The biaxial strain in the (0001) plane required for the static permittivity of LiNbO2 (P6_3/mmc) to reach 15.13, within a tolerance of 0.08, is located by a series of PBE runs in VASP 6.6.1. The search was confined to the discrete settings -1, -0.5, 0, +0.5 and +1 %.

The search is started at 0 %, where 15.84 is obtained.

Being too high, this value is followed by a second run at -0.5 %, which is needed to determine the direction of change and gives 15.46.

The target is estimated at roughly -0.93 % by a straight line through the last two points. The calculation is performed at the nearest available setting, -1 %, giving 15.13.

With this value, the target of 15.13 is reached within the tolerance after three runs, and the search was stopped.